Search for the biaxial strain in the (0001) plane that gives ZnTe (P6_3mc) a target mean nearest-neighbour distance

At which biaxial strain in the (0001) plane does ZnTe (P6_3mc) have a mean nearest-neighbour distance of 2.632 Å? A deviation of up to 0.001 Å is accepted. The search uses PBEsol calculations run in ABINIT 10.8.3. The set of accessible settings is limited to -2, -1, 0, +1 and +2 %.

The search starts at 0 %. The result is 2.628 Å.

The last result was too low. It follows from physics that stretching a crystal usually moves its atoms apart. The search accordingly proceeds to +1 %. The run gives 2.632 Å.

This matches the target of 2.632 Å closely enough. The search ends.